The volume per atom of NbAlPb2O6 (P4/mmm) was to be brought to 11.97 Å³, within 0.03 Å³, by choice of the biaxial strain in the (100) plane. The runs used PET-OMAD-S in UPET 0.3.1. No runs were possible between or beyond the listed settings, which were -1, 0, +1 and +2 %.

The first run, at 0 %, gave 12.14 Å³. The value so far was too high. Since stretching a crystal usually gives it more volume, the next run used -1 %, which gave 11.98 Å³. With 11.98 Å³ at -1 %, the target was reached. In all, two runs were made.